We search 11 crystals of four elements for one with an effective hole mass of 0.22 mₑ, within 0.04 mₑ. One candidate at a time is calculated with PBEsol in Quantum ESPRESSO 7.5.

Earlier calculations give the band gap of each candidate, as listed below.

```
candidate   structure  band gap (eV)
Zn2Cd3TeS4      I-4m2          0.329
B8Sb4As3P       I-4m2          0.691
AlGa2B3N6          Cm          2.869
Zr2HfTiO8        C2/m          2.513
CaH12Br2O6       P321          4.152
Al2BAs2P        I-4m2          0.641
AlCd2AgSe4      I-42m          0.698
LiHfAlPd        F-43m          0.808
Ba3In2O5F2     I4/mmm          1.790
LaTaPb2O6        C2/m          1.822
Zn2BeSeS2        P3m1          1.940
```

For crystals of four elements, earlier results give a useful rule: when the band gap is larger, the effective hole mass is mostly larger too. The choice below follows this rule.

1. First, Zr2HfTiO8 is calculated. The result is an effective hole mass of 2.13 mₑ.
2. The value exceeds the target, so a crystal with a smaller band gap comes next. For Al2BAs2P, with 0.641 eV, the result is 0.26 mₑ.

This result is within the tolerance, so this is the crystal being sought.